Which of these 10 crystals of three elements has an effective electron mass of 0.61 mₑ, within 0.02 mₑ? We find out by calculating one candidate after another with PBE+D3 in SIESTA 5.4.2. All structures were first relaxed with PBE+D3(BJ). The calculations here then started from them.

For every candidate, the band gap is available from earlier calculations. They are listed below.

| candidate | structure | band gap (eV) |
|---|---|---|
| PbGeO3 | Cmcm | 1.58 |
| MgSbSe3 | R-3 | 0.86 |
| Ga5In3Se8 | Cm | 0.59 |
| SnSeS | P3m1 | 0.74 |
| AlB5N6 | P-62m | 3.74 |
| CaCdI4 | P2/m | 2.34 |
| GaIn3Se4 | Cm | 0.36 |
| AlAgCl4 | C2/m | 3.12 |
| MgSn3O4 | Cm | 1.13 |
| GaIn5Se6 | Cm | 0.35 |

In earlier results for crystals of three elements, band gap and effective electron mass mostly rise together: a larger band gap, a larger effective electron mass. That tells us where to look.

First candidate: Ga5In3Se8. Its effective electron mass comes out at 0.09 mₑ. Too low. So next a crystal with a larger band gap: CaCdI4, whose band gap is 2.34 eV. It gives 0.60 mₑ. With 0.60 mₑ, CaCdI4 is within the tolerance. Done after two runs.